Target: an effective electron mass of 0.19 mₑ (tolerance 0.01 mₑ) among 10 crystals with the wurtzite structure. I run LAK in VASP on one candidate after another. For each candidate the minimum direct gap is already known from earlier calculations, as follows.

| candidate | minimum direct gap (eV) |
|---|---|
| AlN | 5.4 |
| AlP | 3.3 |
| CdSe | 1.3 |
| MgTe | 3.2 |
| GaN | 2.5 |
| MgS | 4.6 |
| AlSb | 1.4 |
| AlAs | 2.5 |
| InP | 1.4 |
| GaP | 2.1 |

In earlier results for crystals with the wurtzite structure, minimum direct gaps and effective electron masses mostly rise together, a larger minimum direct gap with a larger effective electron mass. That guides which candidate I try. I begin with AlN and get 0.32 mₑ. The result is too high. Next is MgTe, with a minimum direct gap of 3.2 eV, which is smaller. It gives 0.20 mₑ. This crystal meets the target of 0.19 mₑ, and the search is over.